## Biaxial strain in the (001) plane and the volume per atom of Cu2ZnSnSe4 (I-4)

This section asks one question. What biaxial strain in the (001) plane gives Cu2ZnSnSe4 (I-4) a volume per atom of 24.009 Å³, within 0.030 Å³? Runs with PBE in VASP 6.6.1 settle it. The available settings are -1, 0, +1 and +2 %. No others can be used.

At -1 %, the first run yields 23.798 Å³.
The current result is too low. Because stretching a crystal usually gives it more volume, the search turned to 0 %, which gave 23.989 Å³.
This matches the target within the tolerance, so the search ends after two runs.